Finding the pressure that gives TiSe2 (CdI2 type) a target lattice parameter c

Using rev-vdW-DF2 in VASP, I searched for the pressure that gives TiSe2 (CdI2 type) a lattice parameter c of 5.776 Å, within 0.020 Å. Only the settings 0, 1.5, 3 and 6 GPa can be calculated here.

I start at 0 GPa, which gives 5.981 Å. So far the result is too high, and pressure usually shortens the lattice parameters. I therefore tried 3 GPa next and got 5.785 Å. This falls within the tolerance, so I ended the search.